The aim is to identify, among 11 crystals that contain phosphorus, a crystal whose maximum zone-centre phonon frequency without LO shift is 396.44 cm⁻¹ within 30.00 cm⁻¹. Calculations with RPBE in SIESTA are performed on one candidate at a time. For each candidate the mean nearest-neighbour distance is known from prior calculations, as set out below.

```
candidate  structure  mean nearest-neighbour distance (Å)
LaP        rock salt                                3.053
B2PN            P3m1                                1.708
GaIn2As2P       P3m1                                2.572
AlInP2         P-4m2                                2.465
In3AsP2         Imm2                                2.633
In3As2P         Imm2                                2.656
B2PN           P-4m2                                1.750
NbPO5         P4/nmm                                1.614
NbP           I4_1md                                2.557
Al2PN           P3m1                                2.051
In3Sb2P        I-4m2                                2.790
```

For crystals that contain phosphorus, the maximum zone-centre phonon frequency without LO shift has been found in most cases to decrease as the mean nearest-neighbour distance increases, which informs the selection of the next candidate. The search begins with In3As2P, for which the calculation gives 287.44 cm⁻¹. The value lies below the target. The next candidate is therefore AlInP2, with a smaller mean nearest-neighbour distance of 2.465 Å, and its calculation yields 397.46 cm⁻¹. The result matches the target of 396.44 cm⁻¹, so this crystal is the one sought, found after two runs.